## Finding the right strain along [001] under uniaxial stress for a chosen mean nearest-neighbour distance in RbIn2Au4 (I4/mcm)

The question here is which strain along [001] under uniaxial stress brings the mean nearest-neighbour distance of RbIn2Au4 (I4/mcm) to 2.8361 Å, within 0.0020 Å. We answer it with r2SCAN calculations in the unnamed plane-wave code. The possible settings are -0.8, 0, +0.8 and +1.6 %. Runs at other values are not an option.

The first run, at 0 %, gives 2.8519 Å.

With the current value too high, we can use a simple physical fact. Stretching a crystal usually moves its atoms apart. Following this, the search moves to -0.8 % and obtains 2.8369 Å.

With this result inside the tolerance, the search is complete after two runs.